# Crystals that contain antimony: search for a crystal with the required Debye temperature

Among 10 crystals that contain antimony, a crystal with a Debye temperature of 358 K (tolerance 8 K) was sought. Each candidate was calculated in turn with PET-OMat-S in UPET 0.3.1. Earlier calculations had given the following values of mean nearest-neighbour distance for the candidates.

<table>
<tr><th>candidate</th><th>structure</th><th>mean nearest-neighbour distance (Å)</th></tr>
<tr><td>Mg6SbAs3</td><td>R-3m</td><td>2.695</td></tr>
<tr><td>Ga6SbP5</td><td>P3m1</td><td>2.407</td></tr>
<tr><td>In2Ni6BiSb</td><td>Pmm2</td><td>2.527</td></tr>
<tr><td>SrYbMg4Sb4</td><td>P2/m</td><td>2.932</td></tr>
<tr><td>In6Sb5P</td><td>P-4m2</td><td>2.811</td></tr>
<tr><td>In4Sb2PN</td><td>R3m</td><td>2.542</td></tr>
<tr><td>VMnSbAs</td><td>P3m1</td><td>2.576</td></tr>
<tr><td>CsBaSb4</td><td>Pm</td><td>3.181</td></tr>
<tr><td>Na3SbSe3S</td><td>R3m</td><td>2.622</td></tr>
<tr><td>In3Au12Sb</td><td>Fmm2</td><td>2.948</td></tr>
</table>

Among crystals that contain antimony, earlier data showed mean nearest-neighbour distance and Debye temperature mostly moving in opposite directions: a larger mean nearest-neighbour distance usually meant a lower Debye temperature. Candidates were picked accordingly. Run one was done for SrYbMg4Sb4 and gave 219 K. With the result too low, the search moved to a smaller mean nearest-neighbour distance: In4Sb2PN (2.542 Å), which gave 135 K. The rule of thumb failed for In4Sb2PN, whose result moved further from the target. The mean nearest-neighbour distance was clearly not the only influence, and the search proceeded. Since the value fell short of the target, Ga6SbP5 was chosen for its smaller mean nearest-neighbour distance of 2.407 Å. The result was 361 K. This crystal matched the requirement, and the search ended after three runs.